Tuning the in-plane stress of SiO2 (P3_221) through the biaxial strain in the (0001) plane

Which biaxial strain in the (0001) plane gives SiO2 (P3_221) an in-plane stress of 1.699 GPa? We accept any result within 0.200 GPa. To find out, we run BKS calculations in LAMMPS 22 Jul 2025. Only the following settings can be chosen for a run: -2, -1, +1 and +2 %.

We begin at +1 %. The first run gives 0.907 GPa.
The current value is too low. Here the physics helps, since more stretching needs more tensile stress. The next setting is therefore +2 %. It gives 1.766 GPa.
This is within the tolerance. So the search stops here.